# NbPtSnS6 (single layer): setting the lattice parameter a by share of S replaced by Se

Calculations in GPAW with PBEsol are used here. They should find the share of S replaced by Se at which NbPtSnS6 (single layer) reaches a lattice parameter a of 3.6128 Å, within 0.0070 Å. Only a limited set of settings is available. It consists of 0, 33.3, 66.7, 83.3 and 100 %.

At 0 %, the first run gives 3.4879 Å. Because the first run sat at the end of the range and came out too low, only one side can be searched. 66.7 % is tried next. It yields 3.5815 Å. A straight line through the last two runs reaches the target near 89 %. The closest available setting is 83.3 %. It gives 3.6133 Å. It meets the tolerance. In total the search took three runs.